The hunt through crystals that contain phosphorus for a given band gap

Which of 13 crystals that contain phosphorus has a band gap of 0.99 eV, within 0.05 eV? To find out, the band gap is calculated with LDA in Quantum ESPRESSO 7.5, one candidate at a time. All geometries had first been relaxed with PBEsol, a different method from the one used here.

The following table lists the known mean atomic mass of each candidate.

| candidate | mean atomic mass (u) |
|---|---|
| GaP (wurtzite) | 50.35 |
| P2SO2 (I4/mmm) | 25.20 |
| Al2In3P5 (I-4m2) | 55.33 |
| Ga4SbAs2P (Pm) | 72.68 |
| NbAgP2 (R-3m) | 65.68 |
| Sc2Hf3PC4 (R3m) | 70.44 |
| TaNbP2 (Pc) | 83.95 |
| ZrP2S6 (Fdd2) | 38.39 |
| Mg3Cd3P4 (P-42m) | 53.40 |
| In2PN (P-4m2) | 68.66 |
| Al2AsP (R3m) | 39.96 |
| Ca6As2PI3 (C2/m) | 66.83 |
| AlIn2AsP2 (I-4m2) | 65.58 |

Earlier results for crystals that contain phosphorus show that those with a higher mean atomic mass mostly have a smaller band gap. This guides the choice of the next candidate. We begin with Al2AsP. Its band gap comes out as 1.26 eV. That is too high, so the next candidate should have a higher mean atomic mass: GaP, at 50.35 u. It gives 1.21 eV. The result is too high. Aiming lower, we pick a candidate with a higher mean atomic mass, namely Al2In3P5 with 55.33 u, and obtain 1.11 eV. If the last two results are joined by a straight line, the target falls at a mean atomic mass of roughly 61.31 u. Of the remaining crystals, AlIn2AsP2 (65.58 u) is nearest, and it yields 0.71 eV. Across four runs, the results and the guiding rule narrowed the likely mean atomic mass of the wanted crystal to between 55.33 u and 65.58 u. Yet the list of untried candidates holds none in that range. The search therefore closes with Al2In3P5 as the closest result, at 1.11 eV.